Search over 10 crystals that contain aluminium for a minimum direct gap of 0.634 eV, within 0.080 eV. One LDA (VWN) calculation per candidate, run in FLEUR MaX-R8.1. The calculations used structures previously relaxed with r2SCAN. Each candidate's mean atomic mass is known in advance, as follows:

| candidate | structure | mean atomic mass (u) |
|---|---|---|
| BaZrAl2O6 | P4/mmm | 37.9 |
| Al4As3P | Pmm2 | 45.5 |
| Al5InN6 | P3m1 | 27.8 |
| AlAs | zinc blende | 51.0 |
| AlInCdTe4 | I-4 | 109.2 |
| AlInO3 | R-3 | 38.0 |
| BaTiAl2O6 | P4/mmm | 33.5 |
| AlAuS2 | I-42d | 72.0 |
| Al3InO6 | R-3 | 29.2 |
| Mg2AlCuSe4 | I-42m | 56.9 |

Among crystals that contain aluminium, a higher mean atomic mass has mostly gone with a smaller minimum direct gap in earlier results. The search uses this to pick candidates.

AlAs is calculated first and gives 1.781 eV.

The result is too high. Moving to a higher mean atomic mass, AlAuS2 at 72.0 u gives 0.676 eV.

The result is close enough to 0.634 eV, and the search ends with this crystal.